The biaxial strain in the (001) plane at which Ga4InSb3As2 (I-4m2) reaches a given density

At what biaxial strain in the (001) plane does the density of Ga4InSb3As2 (I-4m2) come to 5.41 g/cm³, within 0.01 g/cm³? This is answered by calculations with PBEsol, carried out in VASP. The settings covered by the runs are 0, +0.8, +1.6 and +2.4 %. No other settings can be checked with this data.

Starting at +0.8 %, the calculation gives 5.49 g/cm³. We know that stretching a crystal usually lowers its density. With the value so far too high, the next run is placed at +1.6 %. It gives 5.45 g/cm³. A straight line through the last two runs reaches the target at about +2.40 %. The nearest available setting is +2.4 %, which gives 5.41 g/cm³. That lies close enough to the target of 5.41 g/cm³, so no further runs are needed.